Which biaxial strain in the (100) plane puts the mean nearest-neighbour distance of IrWO6 (P4/mmm) at 1.8780 Å, within 0.0009 Å? Calculations with PBE in CP2K settle it. Runs are only available at -1, -0.5, 0, +0.5 and +1 %.

At 0 % the result is 1.8877 Å.

Since stretching a crystal usually moves its atoms apart and the value so far is too high, −0.5 % is the next setting to try. It gives 1.8828 Å.

The last two runs, joined by a straight line, put the target near −0.99 %. The closest available, −1 %, gives 1.8777 Å.

Close enough to 1.8780 Å, so that ends the search after three runs.

Every run above is in the table below, in the order it was made.

```json
[
  {"strain (%)": 0, "mean nearest-neighbour distance (Å)": 1.8877},
  {"strain (%)": -0.5, "mean nearest-neighbour distance (Å)": 1.8828},
  {"strain (%)": -1, "mean nearest-neighbour distance (Å)": 1.8777}
]
```